# Tuning the volume per atom of Mg6SbPN2 (P4/mmm) by strain along [110] under uniaxial stress

To find the strain along [110] under uniaxial stress that brings the volume per atom of Mg6SbPN2 (P4/mmm) to 15.598 Å³ (within 0.010 Å³), a series of SevenNet-0 calculations was run in SevenNet 0.13.0. Runs are available only at -3.6, -2.4, -1.2 and 0 %.

The first run, at 0 %, gives 15.667 Å³. Current result: too high. It is known that stretching a crystal usually gives it more volume. That points to -2.4 %, which gives 15.533 Å³. From the last two points, a linear estimate places the target at about -1.2 %. The run at -1.2 %, the closest setting, returns 15.600 Å³. This lies within tolerance of the target of 15.598 Å³, and the search ends after three runs.